The electronic permittivity across crystals of space group P3m1: locating a target value

Objective: one of 10 crystals of space group P3m1 with an electronic permittivity of 9.1, to within 0.2. Method: PBEsol in Quantum ESPRESSO, one candidate per run.

For each candidate, the band gap is available from earlier calculations and is given in the table below.

| candidate | band gap (eV) |
|---|---|
| Si3GeC4 | 1.88 |
| AlGa3P4 | 1.33 |
| Ca2AsCl | 1.68 |
| Zn2BeSeS2 | 1.94 |
| SrMg2AsP | 1.27 |
| ScInBN3 | 1.14 |
| CsTiTlF6 | 4.13 |
| SiC3 | 0.99 |
| Zn2CdS3 | 1.39 |
| MgBeCdS3 | 2.05 |

Among crystals of space group P3m1, previous calculations indicate that those with a larger band gap mostly have a lower electronic permittivity, which is used to select the next candidate.

The first candidate, AlGa3P4, gives an electronic permittivity of 9.9. This is above the target, so the next candidate has a larger band gap: Ca2AsCl, with a band gap of 1.68 eV. It gives 5.2. Assuming a straight line through the last two results, the target lies at a band gap of about 1.39 eV. Zn2CdS3 (1.39 eV) is closest and yields 6.3. The search ends without a match. Based on the results so far and the rule guiding the search, the sought crystal should have a band gap between 1.33 eV and 1.39 eV, but none of the untried candidates falls in this range. The closest result is that of AlGa3P4, with 9.9.